At what pressure does the lattice parameter b of TiSi (Pnma) reach 3.59 Å, within 0.01 Å? We answer this with PET-OMat-S calculations in UPET 0.3.1. Only 0, 2.5, 5 and 7.5 GPa can be used as settings for the runs.

The run at 0 GPa comes out at 3.64 Å. The value so far is too high. Since pressure usually shortens the lattice parameters, the next run uses 5 GPa, which gives 3.61 Å. Linearly, the target should lie near 8.3 GPa. The closest setting available is 7.5 GPa, and it gives 3.59 Å. This is close enough to 3.59 Å, and the search ends after three runs.

The runs described above are listed below in the order in which they were carried out.

```
pressure (GPa)  b (Å)
0                3.64
5                3.61
7.5              3.59
```